To find which of 9 films that contain lithium reaches an electron affinity of 1.367 eV within 0.100 eV, the candidates are calculated one after another with VASP at the SCAN level. The crystal structures used here had previously been relaxed with PBEsol.

The table below lists the band gap of each candidate, taken from earlier calculations.

```
candidate        crystal structure                     film  band gap (eV)
RbLiSe(100)                 P4/nmm                   16.0 Å          2.680
Li3Mg4AgN4(101)                  –  12 Å, Ag at the surface          0.281
LiAlBr4(100)                  Cmmm                   16.8 Å          1.187
LiMgN(101)                       –  12 Å, Li at the surface          1.557
LiBeAs(100)                 P4/nmm                   14.9 Å          1.549
RbNaLi2O2(100)              Pmn2_1                    6.9 Å          1.777
LiInAsCl(11-20)                R3m                    6.3 Å          1.304
LiBiTeSe(100)               Pmn2_1                    4.5 Å          1.380
Li3Bi(0001)               P6_3/mmc                    8.5 Å          1.151
```

Earlier results for films that contain lithium show that those with a larger band gap mostly have a smaller electron affinity, and this trend guided the choice of candidates. Calculated first, LiAlBr4(100) has an electron affinity of 5.191 eV. As the result exceeds the target, the search turns to a crystal with a larger band gap, namely RbLiSe(100) (2.680 eV), and obtains 1.436 eV. The crystal thus satisfies the requirement, and the search concluded after two runs.